Here, PET-OMat-S+D3(BJ) calculations in UPET 0.3.1 locate the biaxial strain in the (100) plane that gives CuSnH12N2O6 (P-1) a volume per atom of 7.710 Å³ to within 0.030 Å³. Only the settings -3, -1.5, 0, +1.5 and +3 % are available for this search.

The first run, at 0 %, gives 7.638 Å³.

The value so far is too low. Since stretching a crystal usually gives it more volume, the search moves to +3 %, which gives 7.993 Å³.

Since the results at 0 % and +3 % bracket the target, the search continues at +1.5 %, between the two. This gives 7.809 Å³.

The settings 0 % and +1.5 % are neighbours, and the target of 7.710 Å³ lies between their results, but neither result falls within the tolerance. The closest is 0 %, with 7.638 Å³. A straight line between the two results reaches the target at about +0.6 %.